A sequence of runs with PET-MAD-S 1.6 in UPET 0.3.1 is carried out to identify the share of Ge replaced by Si at which the volume per atom of Ge3N4 (Fd-3m) equals 8.332 Å³ within 0.050 Å³. The settings considered here are restricted to 0, 33.3, 50, 83.3 and 100 %.

An initial run is made at 50 % and results in 9.031 Å³. Since the value is too high and the direction of change is not yet known, a second calculation is carried out at 0 %, yielding 9.868 Å³. Since the value departed from the target, the direction is reversed and 83.3 % is examined, giving 8.500 Å³. From a straight line through the two most recent results, the target is expected at about 94 %. The run is made at 100 %, the nearest available setting, and gives 8.239 Å³. The results for 83.3 % and 100 % lie on either side of 8.332 Å³, and no other settings are available between them. Since both miss the tolerance, the search is concluded without success. The closer result, 8.239 Å³, belongs to 100 %, and a linear estimate places the target near 94 %.